To find a crystal among 12 crystals of space group P6_3/mmc whose formation energy equals -0.62 eV/atom within 0.09 eV/atom, we calculated the formation energy candidate by candidate using r2SCAN in the unnamed plane-wave code. The table below lists the mean nearest-neighbour distance of each candidate, as known from earlier calculations.

```
candidate  mean nearest-neighbour distance (Å)
LiNbO2                                    2.12
Ta2AlC                                    2.34
Ti3AlN2                                   2.20
Hf4SiC3                                   2.34
Ti3GaN2                                   2.19
Ta2Al3Pt                                  2.63
ZrP                                       2.62
CuScO2                                    1.90
Ti3Al                                     2.82
Ti3InN2                                   2.23
MgWN2                                     2.13
ZnMoN2                                    2.13
```

For crystals of space group P6_3/mmc, a larger mean nearest-neighbour distance has mostly been found alongside a higher formation energy in earlier results, which informed the order in which candidates were examined.

The initial calculation, for MgWN2, gives -1.08 eV/atom. The value falls short of the target, and we therefore selected Ta2AlC, whose mean nearest-neighbour distance of 2.34 Å is larger. Its calculation gives -0.62 eV/atom. The crystal thus meets the target of -0.62 eV/atom within the tolerance and is the one the search was aimed at.